Biaxial strain in the (100) plane and the volume per atom of GaIn2As2P (Imm2)

This section determines the biaxial strain in the (100) plane at which the volume per atom of GaIn2As2P (Imm2) reaches 26.70 Å³, within 0.03 Å³, using PBE calculations in VASP 6.6.1. Runs can be carried out at 0, +0.5, +1 and +1.5 %, and at no other setting.

The opening run is made at 0 % and gives 26.53 Å³. The value obtained so far is too low. Since stretching a crystal usually gives it more volume, the next run uses +0.5 %, which gives 26.72 Å³. This is within the tolerance, and the search ends after two runs.